Among 10 crystals of space group Fm-3m, we look for one with an effective electron mass of 0.277 mₑ, to within 0.008 mₑ. Calculations use PBE in CP2K, one candidate per run. The crystal structures had been relaxed with r2SCAN before these calculations.

We start from the band gap of each candidate, known from earlier calculations:

```
candidate  band gap (eV)
Sr2ZrHfO6           3.51
Sr2ZrPbO6           2.69
Ba2ZrHfO6           3.32
CsTlCl3             0.98
MgGe2TeO6           2.10
Ca2ZrHfO6           3.50
ScTaGe2O6           1.57
Mg2ZrHfO6           0.73
Cs2InAgF6           2.10
Sr2HfPbO6           2.65
```

Earlier results for crystals of space group Fm-3m point to a trend. A larger band gap mostly comes with a larger effective electron mass, so we pick candidates accordingly.

First up is MgGe2TeO6, which gives 0.327 mₑ. The last value is too high. A smaller band gap points to ScTaGe2O6, at 1.57 eV, which gives 0.280 mₑ. This crystal meets the target, and the search ends after two runs.